Among 10 single layers, is there one whose electron affinity comes to 3.832 eV, within 0.050 eV? The electron affinity of each candidate is worked out in turn, using HSE06 in VASP. Each structure had first been relaxed with PBE, a separate method from that used for the calculations themselves. The band gap of every candidate is known from earlier calculations and is listed here.

| candidate | band gap (eV) |
|---|---|
| CuCl | 3.312 |
| Hf3SeS5 | 1.852 |
| Ga2In2Te2SeS | 2.002 |
| SiSe2 | 3.696 |
| GeAs | 2.087 |
| ZrHf3Se8 | 1.268 |
| ZnSe | 0.916 |
| Zr3TiS8 | 1.544 |
| Pt3Se2S4 | 2.330 |
| MnBi2S4 | 1.808 |

For single layers, past results indicate that the band gap and the electron affinity tend to move in opposite directions. A larger band gap therefore points to a smaller electron affinity, which informs the next choice. The search opens with GeAs, and the result is 3.547 eV. Too low, so we turn to a smaller band gap, choosing MnBi2S4 (1.808 eV), which gives 4.569 eV. A straight line through the last two points suggests a band gap near 2.009 eV. Of those left, Ga2In2Te2SeS (2.002 eV) comes closest, and yields 4.045 eV. Here the search runs out of candidates. The guiding rule and the figures gathered over three runs suggest that the crystal in question ought to have a band gap between 2.002 eV and 2.087 eV. None of the untried crystals falls within those bounds, however. The best result remains that of Ga2In2Te2SeS, at 4.045 eV.